Search over biaxial strain in the (001) plane for a chosen minimum direct gap of Ti3SiO8 (C2/m)

I search for the biaxial strain in the (001) plane that gives Ti3SiO8 (C2/m) a minimum direct gap of 1.537 eV (tolerance 0.008 eV), calculating with PBE in VASP 6.6.1. Runs are possible at -0.8, 0, +0.8 and +1.6 % only, so I have to work with those points.

At 0 % the first run gives 1.465 eV. Too low. With a single run I cannot tell the direction, so I make a second run at +1.6 %, which gives 1.364 eV. From a straight line through the last two runs the target should lie at about −1.14 %. At −0.8 %, the closest I can use, I get 1.534 eV. This is close enough to 1.537 eV, and the search ends.